## Searching crystals of space group Amm2 that contain oxygen for a given minimum direct gap

The goal is to find, among 10 crystals of space group Amm2 that contain oxygen, a crystal whose minimum direct gap is 1.13 eV to within 0.09 eV. The minimum direct gap was computed with PW91 in VASP, candidate by candidate. For the geometries, I used structures that had already been relaxed with PBEsol, a different method.

The mean atomic mass is already known for every candidate:

```
candidate  mean atomic mass (u)
BaSrHf2O6                  67.8
Sr2ZrTiO6                  41.0
Sr2ZrPbO6                  57.0
BaSrTi2O6                  41.7
K2TiWO6                    40.6
K2TiMoO6                   31.8
Hf3TiO8                    59.3
ZrHf3O8                    62.9
SrHf2PbO6                  74.8
Hf3SnO8                    65.2
```

What helps here is that, in earlier results for crystals of space group Amm2 that contain oxygen, a higher mean atomic mass has mostly come with a larger minimum direct gap. So the mean atomic mass can guide which one to check.

1. The first calculation is for Hf3TiO8. It gives 2.87 eV.
2. That's too high, so next is a crystal with a lower mean atomic mass: K2TiWO6, at 40.6 u. It gives 1.09 eV.

This crystal fits 1.13 eV, which means the search is over after two runs.